## The pressure at which MgAl2C2 (P-3m1) reaches the wanted lattice thermal conductivity at 300 K

In this part we want to find the pressure at which the lattice thermal conductivity at 300 K of MgAl2C2 (P-3m1) reaches 19.2 W/(m K), within 0.3 W/(m K). To answer this we ran calculations with PET-OMat-S in UPET 0.3.1. The calculations could be done at 0, 2, 4 and 8 GPa only.

At 8 GPa, the result is 24.0 W/(m K).

The value from the first run, at the extreme setting, was too high. With only one direction left to go, we moved on to 4 GPa. This run gave 20.8 W/(m K).

A linear estimate based on the last two runs gives about 2.0 GPa. We ran 2 GPa, as close to that as possible, and obtained 19.3 W/(m K).

This meets the target of 19.2 W/(m K) within the tolerance, which ends the search.

Below is a table of all the runs mentioned above, kept in the order in which they were run.

```
pressure (GPa)	lattice thermal conductivity at 300 K (W/(m K))
8	24.0
4	20.8
2	19.3
```